Tuning the mean nearest-neighbour distance of Co2PtMo (I4/mmm) by varying the pressure

For Co2PtMo (I4/mmm), the pressure was varied to bring the mean nearest-neighbour distance to 2.555 Å, within 0.002 Å. Each run was a PET-OMat-S calculation in UPET. Because runs were possible at 0, 2.5, 5, 7.5 and 10 GPa only, the search was restricted to this set of settings.

The first setting tried was 0 GPa, and the result was 2.572 Å.

At this point the value was too high. From physics, pressure usually brings the atoms closer together. Following this, 2.5 GPa was run next and gave 2.563 Å.

A linear estimate based on the last two runs gave about 4.7 GPa. The run at the nearest available setting, 5 GPa, gave 2.555 Å.

This was within the tolerance of the target, so the search ended.